Among 14 crystals that contain cadmium, I look for a longitudinal speed of sound of 4.758 km/s within 0.080 km/s. Each candidate is calculated in turn with PET-MAD-S 1.6+D3(BJ) in UPET. From earlier calculations, I have the following values of volume per atom for the candidates.

| candidate | structure | volume per atom (Å³) |
|---|---|---|
| TaVCdO6 | P-1 | 12.394 |
| ZnCd2Te3 | C2 | 32.164 |
| Zn2Cd3Te3S2 | R3m | 27.923 |
| ZnCd3TeS3 | R3m | 25.558 |
| CdAg2SiTe4 | I-42m | 31.008 |
| Mg2Cd2SeS3 | Pmm2 | 24.440 |
| Cd2Hg2Te3Se | Cm | 33.214 |
| Be3CdSeS3 | P3m1 | 17.268 |
| ZnCd3Te2S2 | Cmm2 | 27.844 |
| Zn2CdHgSe4 | R3m | 25.451 |
| BeCdSeS | R3m | 20.698 |
| Mg3CdSe2S2 | Pm | 24.679 |
| Zn2CdHgS4 | R3m | 22.158 |
| Cd10TeSe8S | C222 | 28.562 |

Since earlier results for crystals that contain cadmium mostly pair a larger volume per atom with a lower longitudinal speed of sound, I use the volume per atom to pick which candidate to try. For the first candidate, Zn2Cd3Te3S2, the calculation gives 3.482 km/s. The value lies below the target, so I select BeCdSeS, with a smaller volume per atom of 20.698 Å³. I find 4.740 km/s. This crystal matches the target of 4.758 km/s within the tolerance, so it is the one I was looking for. The search took two runs.